## A screen of crystals that contain zinc for a chosen band gap

Using VASP with r2SCAN, we go through 11 crystals that contain zinc, one at a time, to find a band gap of 0.565 eV within 0.100 eV. Before these calculations, all structures had been relaxed with PBEsol. We already have the mean atomic mass for all candidates, as listed below.

\begin{tabular}{lrr}
\hline
candidate & structure & mean atomic mass (u) \\
\hline
YZn & CsCl type & 77.1 \\
MgZnO2 & R-3m & 30.4 \\
TbZn2In & Heusler & 101.1 \\
MgZn2HgO4 & Pm & 52.5 \\
K2ZnO2 & Immm & 35.1 \\
Mg3Zn2CdS6 & C2 & 42.4 \\
Mn3Zn4Cr & P4/mmm & 59.8 \\
MgZn2BeS4 & R3m & 36.5 \\
ZnHgSe2 & P3m1 & 106.0 \\
LiZnFe2As2 & Pmma & 55.6 \\
MgZn3Se2S2 & Amm2 & 55.3 \\
\hline
\end{tabular}

We let earlier results for crystals that contain zinc guide the choice. In those, the ones with a higher mean atomic mass mostly have a smaller band gap.

First up is MgZn2BeS4. Its band gap is 3.378 eV. We need to come down, so we try a higher mean atomic mass: YZn at 77.1 u, which gives 0.000 eV. The value falls short, so we look for a lower mean atomic mass. Mn3Zn4Cr has 59.8 u and gives 0.000 eV. Too low. We move to MgZn2HgO4, whose mean atomic mass is lower at 52.5 u, and get 0.346 eV. A straight line through the last two results puts the target at a mean atomic mass of about 47.9 u. Of the crystals left, Mg3Zn2CdS6 comes nearest, at 42.4 u, and gives 3.044 eV. This search ends without a hit. The guiding rule, together with the five runs made, suggests a mean atomic mass somewhere from 42.4 u to 52.5 u, yet every candidate left to try sits outside that range. The nearest value came from MgZn2HgO4, at 0.346 eV.